Which of the 15 crystals that contain antimony has a density of 10.6 g/cm³? A result within 0.3 g/cm³ is accepted, and the density is obtained for each candidate separately from MACE-MPA-0 calculations in MACE 0.3.16. Below, each candidate is listed together with its known mean atomic mass.

| candidate | structure | mean atomic mass (u) |
|---|---|---|
| Li6BiSb | P4/mmm | 46.55 |
| MnIrSb | half-Heusler | 122.97 |
| Al2InBSb2As2 | Pmm2 | 71.62 |
| Ga6Sb2P3N | P3m1 | 64.07 |
| Cu2AuSb | F-43m | 111.46 |
| Ga3Sb2As | Imm2 | 87.94 |
| In4Sb2AsP | Cm | 101.09 |
| Al3Ga2SbAs4 | R3m | 64.18 |
| Y2Sc2AlInSb6 | P2/m | 95.01 |
| RbSn2Sb3O12 | R-3 | 48.90 |
| Rh2Sb | antifluorite | 109.19 |
| ErNiSb | half-Heusler | 115.90 |
| B3SbP2 | I-4m2 | 36.02 |
| In6Sb3As2P | Cm | 102.92 |
| RbSb2 | C2/m | 109.66 |

Earlier results for crystals that contain antimony show a tendency for a higher mean atomic mass to go with a higher density, and this tendency guides the search. The search is begun with Ga6Sb2P3N, for which 4.9 g/cm³ is obtained. The value lies below the target. A candidate with a higher mean atomic mass is therefore needed, and MnIrSb, with 122.97 u, is calculated, giving 10.7 g/cm³. This result is within the tolerance of the target, so the search among the crystals is complete.